Of 10 crystals that contain arsenic, one was sought with a minimum direct gap of 1.168 eV, within 0.050 eV. The minimum direct gap was calculated candidate by candidate, using r2SCAN+D3(BJ) in GPAW. Structures used here came from an earlier relaxation with PBE. Candidates, with their mean atomic mass already known:

<table>
<tr><th>candidate</th><th>structure</th><th>mean atomic mass (u)</th></tr>
<tr><td>GaIn2As2P</td><td>I-4m2</td><td>80</td></tr>
<tr><td>GaIn2AsP2</td><td>Imm2</td><td>73</td></tr>
<tr><td>Al3Ga2As3P2</td><td>Imm2</td><td>51</td></tr>
<tr><td>Li4AsH</td><td>I4_1/a</td><td>17</td></tr>
<tr><td>AlGa5As6</td><td>C222</td><td>69</td></tr>
<tr><td>AlGaInAs3</td><td>Cm</td><td>73</td></tr>
<tr><td>Al5Sb2As2P</td><td>Imm2</td><td>56</td></tr>
<tr><td>Al2GaAsP2</td><td>Imm2</td><td>43</td></tr>
<tr><td>GaInAsP</td><td>Pmm2</td><td>73</td></tr>
<tr><td>Al2Ga4As3P3</td><td>P3m1</td><td>54</td></tr>
</table>

Earlier results for crystals that contain arsenic showed that those with a higher mean atomic mass mostly had a smaller minimum direct gap. This guided the choice of candidates. The first crystal calculated was Al3Ga2As3P2, with a result of 1.706 eV. Too high, so a crystal with a higher mean atomic mass was taken next: AlGa5As6 (mean atomic mass 69 u). It gave 0.861 eV. Linear estimate from the last two results: target at a mean atomic mass of about 62 u. Closest remaining candidate was Al5Sb2As2P (56 u). Result: 0.918 eV. Below target, so the search went to Al2Ga4As3P3, whose mean atomic mass of 54 u is lower. Result: 1.234 eV. The search ended without a match. The results so far and the rule guiding the search indicated that the wanted crystal should have a mean atomic mass between 54 u and 56 u, but none of the untried candidates fell in that range. The closest result was that of Al2Ga4As3P3, at 1.234 eV.